Searching among crystals that contain aluminium for a wanted effective electron mass

Our question: among 13 crystals that contain aluminium, which one has an effective electron mass of 0.42 mₑ, to within 0.02 mₑ? Each candidate is calculated separately with PBEsol in the unnamed plane-wave code.

The table below lists the band gap of each candidate, taken from earlier calculations.

```
candidate                  band gap (eV)
ScAlIn2N4 (Cm)                      1.29
NaLiAl2Se4 (C222_1)                 2.52
Al4Ga2Sb3As3 (Pm)                   0.39
YAlIn2O6 (R3)                       2.54
Mg3Al2SnO8 (Cm)                     2.87
AlSbO3 (cubic perovskite)           1.09
ZnAlAsS (R3m)                       1.18
AlGa2Ag3O6 (C2/m)                   0.97
LaAl2FeO6 (I-42m)                   0.58
K2NaAlF6 (Fm-3m)                    7.03
Lu6AlGaO12 (R-3)                    3.92
Mg2AlAgS4 (I-42m)                   2.33
Al5Sb3P2 (R3m)                      0.31
```

Earlier results tell us something helpful about crystals that contain aluminium: those with a larger band gap mostly have a larger effective electron mass. We let this guide the search. The first candidate is AlSbO3, and its effective electron mass comes out as 0.15 mₑ. We are below the target, so we go to Mg2AlAgS4, whose band gap of 2.33 eV is larger. This gives 0.23 mₑ. The result is below the target. Following the rule of thumb, we move to a larger band gap and choose YAlIn2O6 (2.54 eV), which gives 0.30 mₑ. Too low. The next candidate should have a larger band gap, so we take Mg3Al2SnO8, at 2.87 eV, and get 0.34 mₑ. Since the value falls short, we look for a larger band gap. Lu6AlGaO12 has 3.92 eV, and its result is 0.43 mₑ. We are now close enough to the target of 0.42 mₑ, and this crystal is the one we wanted.